A target band gap among crystals that contain gallium

Which of the 11 crystals that contain gallium has a band gap of 0.674 eV, within 0.100 eV? We calculate the band gap of one candidate after another with r2SCAN in GPAW. Before these calculations, the structures were relaxed with PBEsol, which is not the method used for the values themselves.

What we know beforehand is the mean atomic mass of every candidate, listed here:

```
candidate          mean atomic mass (u)
ScGaAsP (P3m1)                       55
Ga4TeSeS2 (Pm)                       69
AlGa7SbAs5P2 (Pm)                    67
GaInSbP (R3m)                        84
GaAl3N4 (Cm)                         26
Al2Ga2AsP3 (Amm2)                    45
ScGaIn2N4 (P-42m)                    50
Al2GaBN4 (Pm)                        24
GaAlSb2 (Cm)                         85
YGa2InN4 (P-42m)                     50
GaInP2 (Pm)                          62
```

To decide which candidate to try, we rely on earlier results for crystals that contain gallium, in which those with a higher mean atomic mass mostly have a smaller band gap.

We start with ScGaIn2N4 and obtain a band gap of 1.716 eV.

That is too high, so the next candidate should have a higher mean atomic mass: AlGa7SbAs5P2, with 67 u, which gives 0.734 eV.

We have therefore found the crystal in question and can stop here.